# The share of Gd replaced by Y at which Gd2CuO4 (I4/mmm) reaches a given density

The question here is what share of Gd replaced by Y brings the density of Gd2CuO4 (I4/mmm) to 6.036 g/cm³, within 0.100 g/cm³. Runs with PBEsol in the unnamed code are used to find it. Within this data set, results can only be looked up at 0, 25, 50, 75 and 100 %.

Starting at 50 %, the calculation gives 7.216 g/cm³.
That is too high, but one result alone does not tell which way to move. So the next run is at 100 %, which gives 6.003 g/cm³.
That lies close enough to the target of 6.036 g/cm³, so no further runs are needed.